### Biaxial strain in the (001) plane required for a target volume per atom in TaWMo2 (P2/m)

Calculations with PBE in GPAW were used to find the biaxial strain in the (001) plane at which the volume per atom of TaWMo2 (P2/m) came to 16.25 Å³, to within 0.04 Å³. Runs were available for -2, -1, 0, +1 and +2 %, and only for these.

Starting at 0 %, the calculation returned 16.39 Å³.

It is known that stretching a crystal usually gives it more volume. With the value too high, -1 % was chosen next and gave 16.22 Å³.

This lay close enough to 16.25 Å³, and the search was ended after two runs.